Target band gap: 6.109 eV, within 0.200 eV. Candidates: 11 crystals that contain calcium. Calculated one by one, TASK, GPAW. Before these runs, all structures were relaxed with HSE06. Each candidate's mean atomic mass is already available. Here it is.

```
candidate	structure	mean atomic mass (u)
CaPbP2	I-42d	77
CaSnO3	cubic perovskite	41
CaZrO3	I4/mcm	36
CaMnF6	Fm-3m	26
Ca2SiO4	I4/mmm	25
Ca2SnO4	I4/mmm	38
CaSiO3	cubic perovskite	23
SrCaF4	P4/mmm	34
CaCu2GeSe2S2	C2	58
CaTiO3	I4/mcm	27
CaAu2SiS4	I222	74
```

For crystals that contain calcium, a higher mean atomic mass mostly goes with a smaller band gap. That is from earlier results. We use it to pick the next candidate.

First calculation, CaMnF6: 3.272 eV.

Under target, so lower mean atomic mass next. Candidate CaSiO3, mean atomic mass 23 u. Result: 6.387 eV.

Over target, so higher mean atomic mass next. Candidate Ca2SiO4, mean atomic mass 25 u. Result: 5.998 eV.

This crystal is the one we wanted. Search done after three runs.